Goal: find among 11 crystals of space group I-4m2 a crystal whose band gap is 1.605 eV, within 0.100 eV. Each candidate was calculated separately with PW91 in GPAW 26.7.0. The crystal structures had been relaxed with PBEsol before these calculations.

The mean atomic mass was already known for every candidate and is listed below.

```
candidate	mean atomic mass (u)
YSc2Ga4InN8	42.79
AlGa2As3	65.20
TiCoNiSi2	44.33
MgZn2S3	41.87
HfCoNiSi2	70.46
AlGa2Sb3	88.62
HfSi2GeO8	36.27
NbSi2BiO8	40.50
Sc2AsPO8	26.98
ZrCoNiSi2	53.00
HfTiSi2O8	34.21
```

Among crystals of space group I-4m2, a higher mean atomic mass had mostly gone with a smaller band gap in earlier results, and we chose candidates accordingly. We started with HfCoNiSi2, which gave 0.000 eV. The result fell short of the target, so we went to YSc2Ga4InN8, whose mean atomic mass of 42.79 u is lower. It gave 1.558 eV. The result was within the tolerance, and the search ended with this crystal.